The aim is to determine the share of Al replaced by In for which Al6SbAs3P2 (Cm) attains a mean nearest-neighbour distance of 2.427 Å, within a tolerance of 0.006 Å. The calculations are carried out in VASP 6.6.1 with r2SCAN. Calculations are available only at the following settings: 0, 16.7, 66.7, 83.3 and 100 %.

The initial setting is 66.7 %, and the corresponding result is 2.493 Å. The value is too high, and one run alone does not indicate how the setting should change. A second calculation at 0 % yields 2.428 Å. This lies within the tolerance around the target of 2.427 Å, and the search ends after two runs.